Calculations with PET-MAD-S 1.6, performed in UPET, are used to locate the pressure at which GaAlN2 (R3m) has a c-axis lattice thermal conductivity at 300 K of 129.21 W/(m K), within 0.90 W/(m K). Calculations are available only at the following settings: 0, 1.5, 3 and 4.5 GPa.

At 0 GPa, the starting point, the calculation returns 117.69 W/(m K). With the extreme setting of the first run giving too low a result, every remaining candidate lay on a single side of it. Of these, 3 GPa was tried next, and the calculation returned 129.49 W/(m K). With this result inside the tolerance, the search is complete after two runs. Interpolation suggests that the precise value of 129.21 W/(m K) lies at around 2.93 GPa.